## Finding a crystal with a set Young's modulus among crystals that contain oxygen

We search 13 crystals that contain oxygen for a Young's modulus of 155.5 GPa, within 5.0 GPa, running SevenNet-l3i5 in SevenNet 0.13.0 for one candidate at a time.

We start from the formation energy of each candidate, known from earlier calculations:

\begin{tabular}{lr}
\hline
candidate & formation energy (eV/atom) \\
\hline
Mg4NbInO8 (I-4) & -2.349 \\
GaCuO2 (P3m1) & -1.036 \\
LuAlGa2O6 (Cm) & -2.557 \\
Zr4SiO10 (R-3m) & -2.923 \\
NaNb2AgO6 (R3) & -2.093 \\
CaLaAlO4 (I4mm) & -3.192 \\
LuTaO4 (Cmmm) & -3.210 \\
Mg2ZnCd3O6 (P2/m) & -1.518 \\
Sr3ZrRuO7 (I4mm) & -2.515 \\
Li6NbAsO8 (P2) & -2.072 \\
Hf2SiGeO8 (C222) & -2.678 \\
Cd2GeSnO6 (R3) & -1.360 \\
RbO3 (I4/mcm) & -0.643 \\
\hline
\end{tabular}

The choice is guided by earlier results for crystals that contain oxygen, where a higher formation energy mostly went along with a lower Young's modulus.

For Mg4NbInO8, the first crystal calculated, the Young's modulus is 77.1 GPa. Because the result is too low, LuTaO4 is calculated next. Its formation energy of -3.210 eV/atom is lower, and it yields 212.6 GPa. A straight line through the last two results puts the target at a formation energy of about -2.847 eV/atom. Of the remaining candidates, Zr4SiO10 comes closest, with -2.923 eV/atom, and gives 149.2 GPa. The linear estimate from the last two results points to a formation energy near -2.952 eV/atom. The nearest remaining crystal is CaLaAlO4 (-3.192 eV/atom), which gives 191.6 GPa. The search comes up empty this time. Every result so far, together with the rule we followed, points to a formation energy between -3.192 eV/atom and -2.923 eV/atom for the wanted crystal. Yet no untried candidate has a value in that window. Zr4SiO10 came closest, with 149.2 GPa.